Which of 16 crystals of three elements has an effective hole mass of 0.837 mₑ, within 0.050 mₑ? The effective hole mass is calculated for one candidate at a time, with PBEsol in GPAW. Earlier calculations provide the band gap of all candidates. They are collected in the table below.

```
candidate	band gap (eV)
Zn3Te2S (I-4m2)	1.04
LuScO3 (P3m1)	3.58
TiSi2N4 (R3m)	1.59
Ga2CdS4 (Ama2)	0.92
Na5InS4 (P2_1/m)	1.97
KZnSb (P-6m2)	0.51
SnSiO4 (P321)	2.26
Al2InP3 (Imm2)	1.43
Y2Si2O7 (C2/m)	4.85
HfSnS4 (P2_1)	0.78
Hf2N2O (Cm)	1.81
Zn2TeSe (Pmc2_1)	1.07
NaNbS3 (R3c)	0.74
GeSeS (C2)	1.65
LiBeSb (P4/nmm)	0.63
Sr4SeS3 (Pm-3m)	2.25
```

Earlier results for crystals of three elements show that those with a larger band gap mostly have a larger effective hole mass. This trend guided the choice of candidates. Zn2TeSe is calculated first. Its effective hole mass comes out as 0.231 mₑ. This is too low. A crystal with a larger band gap is next. This is Sr4SeS3, with a band gap of 2.25 eV. It gives 0.471 mₑ. The last two results define a straight line. It reaches the target near a band gap of 4.05 eV. LuScO3, with 3.58 eV, is closest. It yields 0.848 mₑ. This crystal is the one sought. The search needed three runs in total.